The question is which biaxial strain in the (100) plane gives MgB2H8 (P4_2nm) a minimum direct gap of 5.234 eV, within 0.004 eV. It is answered by calculations with LDA, carried out in CP2K. Before these calculations, the crystal structures were relaxed with r2SCAN. Calculations are available only at the following settings: -1, -0.5, 0, +0.5 and +1 %.

Starting at 0 %, the result is 5.260 eV. The value is too high. As a single run gives no direction, a second is made at +1 %, giving 5.302 eV. On a straight line through the two latest runs, the target falls at about -0.62 %. At -0.5 %, the nearest setting, the value is 5.234 eV. As this falls within the tolerance, the search is complete.